A crystal with a formation energy of -0.8839 eV/atom, within 0.0300 eV/atom, was searched for among 9 crystals of space group Cm that contain phosphorus. To this end, the formation energy was computed with MACE, using MACE-MPA-0, for one candidate at a time.

Earlier calculations provide the volume per atom for every candidate. These values are given below.

| candidate | volume per atom (Å³) |
|---|---|
| AlGaIn3P5 | 24.2 |
| Sc2AlGa3P3N3 | 16.2 |
| Al4PN3 | 12.9 |
| Al4As3P | 22.7 |
| AlGa2In3P6 | 23.7 |
| In5Sb2As2P | 31.4 |
| In6Sb3As2P | 26.9 |
| Na4Mg4SbP3 | 27.0 |
| AlIn3SbAsP2 | 27.8 |

For crystals of space group Cm that contain phosphorus, earlier results indicate that the formation energy is mostly higher when the volume per atom is larger. This relation was applied in selecting the candidates.

The search was started with In5Sb2As2P, giving -0.1754 eV/atom. A crystal with a smaller volume per atom was required, since the result was too high. For Sc2AlGa3P3N3, with 16.2 Å³, the calculation yielded -0.7977 eV/atom. Fitting a straight line to the last two results pointed to a volume per atom of about 14.1 Å³. Next was Al4PN3, with 12.9 Å³, the nearest available. Result: -1.0321 eV/atom. The search did not yield the wanted crystal. According to the rule followed and the results collected, its volume per atom should lie between 12.9 Å³ and 16.2 Å³. No candidate that remains untried has a volume per atom in this interval. The closest result was obtained for Sc2AlGa3P3N3, for which -0.7977 eV/atom was computed.